Which of 8 crystals with the cubic perovskite structure that contain oxygen has a degree of spin polarisation near the Fermi level of 10 %, within 2 %? The degree of spin polarisation near the Fermi level is calculated for one candidate at a time with PBEsol in FLEUR MaX-R8.1. The crystal structures were relaxed beforehand with r2SCAN.

For each candidate the mean atomic mass is known beforehand:

```
candidate  mean atomic mass (u)
LaFeO3                    48.55
CrPbO3                    61.44
SrRuO3                    47.34
RuBiO3                    71.61
LaMnO3                    48.37
BiFeO3                    62.56
BaFeO3                    48.23
BaRuO3                    57.28
```

Candidates are selected according to a trend among crystals with the cubic perovskite structure that contain oxygen: earlier results show that a higher mean atomic mass mostly goes with a higher degree of spin polarisation near the Fermi level.

For BaFeO3, the first candidate, the degree of spin polarisation near the Fermi level comes out as 16 %. The value is too high. SrRuO3 is calculated next, because its mean atomic mass of 47.34 u is lower. The result is 11 %. This crystal meets the criterion, and the search concludes after two runs.